### Finding the pressure that gives SnSiO4 (F-43m) a chosen mean nearest-neighbour distance

The goal is a mean nearest-neighbour distance of 1.6607 Å for SnSiO4 (F-43m), with a tolerance of 0.0005 Å. We vary the pressure and calculate each case with PBEsol in GPAW 26.7.0. The available settings are limited to 0, 0.5, 1, 1.5 and 2 GPa. Other settings cannot be computed.

Our first run is at 0 GPa. It yields 1.6700 Å. Here the result is too high. Since pressure usually brings the atoms closer together, we can tell where to look rather than guess. The next run uses 0.5 GPa, and it yields 1.6676 Å. A linear estimate from the last two runs puts the target at about 1.94 GPa. The closest setting we can use is 2 GPa, and it gives 1.6608 Å. This is within the tolerance of the target, so the search ends after three runs.

The runs described so far are gathered below. Each row is one run, listed in the order in which it was made.

| pressure (GPa) | mean nearest-neighbour distance (Å) |
|---|---|
| 0 | 1.6700 |
| 0.5 | 1.6676 |
| 2 | 1.6608 |